## Adjusting biaxial strain in the (111) plane to reach a chosen minimum direct gap in Si (diamond)

Goal: a minimum direct gap of 2.48 eV (within 0.01 eV) for Si (diamond), to be reached by adjusting the biaxial strain in the (111) plane. All runs used PBE in GPAW. We could run the calculations at 0, +0.5, +1 and +1.5 %, and at no other settings.

The series began at +1.5 %, with a result of 2.35 eV. The first run had used a setting at one end of the range, and its result was too low. Only settings on one side were left, so +0.5 % came next. It gave 2.48 eV. The search ended here, since the result was inside the tolerance. Total: two runs.